### A search of silver-doped crystals by gap between filled and empty levels

Among 10 silver-doped crystals, I searched for one with a gap between filled and empty levels of 2.5 eV, within 0.1 eV. The calculations used HSE06 in the unnamed code, one candidate per run.

Here is the change in volume per atom of each candidate, taken from earlier calculations.

```
candidate   crystal structure                      defect  change in volume (%)
In2S3                    R-3c  Ag-doped, cell of 40 atoms                  -0.4
CuBS2                   I-42d  Ag-doped, cell of 40 atoms                   1.4
LiTaO3                    R3c  Ag-doped, cell of 70 atoms                  -0.4
CdCu2SiS4              Pmn2_1  Ag-doped, cell of 32 atoms                  -0.5
Cd2SnO4                  Pbam  Ag-doped, cell of 28 atoms                   0.2
Cu2ZnSnSe4                I-4  Ag-doped, cell of 32 atoms                  -1.0
BaCu2O2              I4_1/amd  Ag-doped, cell of 30 atoms                   1.1
BaSi2                    Pnma  Ag-doped, cell of 24 atoms                  -0.1
SrTiO3                 I4/mcm  Ag-doped, cell of 40 atoms                   1.1
Al2O3                    R-3c  Ag-doped, cell of 70 atoms                   1.5
```

I went by a trend seen in earlier results for silver-doped crystals. Those with a larger change in volume per atom mostly have a larger gap between filled and empty levels.

1. The first candidate is Ag-doped SrTiO3. Its gap between filled and empty levels comes out as 0.0 eV.
2. The value is too low. Next came Ag-doped Al2O3, with a larger change in volume per atom of 1.5 %. That gives 2.4 eV.

Ag-doped Al2O3 meets the target with 2.4 eV. That took two runs.